## Finding the biaxial strain in the (010) plane that gives Zr2TiPdSi4 (Pm) the wanted density of states near the Fermi level

This entry tracks the search for the biaxial strain in the (010) plane that brings the density of states near the Fermi level of Zr2TiPdSi4 (Pm) to 0.45 states/eV per atom, within 0.01 states/eV per atom, using r2SCAN calculations in GPAW. Runs exist for -2.4, -1.2, 0, +1.2 and +2.4 % and for no other settings.

At 0 %, the first result is 0.49 states/eV per atom. Too high so far. To see which way the value moves, we add a run at +1.2 %, which gives 0.51 states/eV per atom. The last two points, joined by a straight line, hit the target at about -2.4 %. At -2.4 %, the nearest setting on offer, the result is 0.42 states/eV per atom. A linear estimate from the last two runs points to about -1.2 %. We use -1.2 %, the closest setting available, and get 0.45 states/eV per atom. That result is within the tolerance, which ends the search.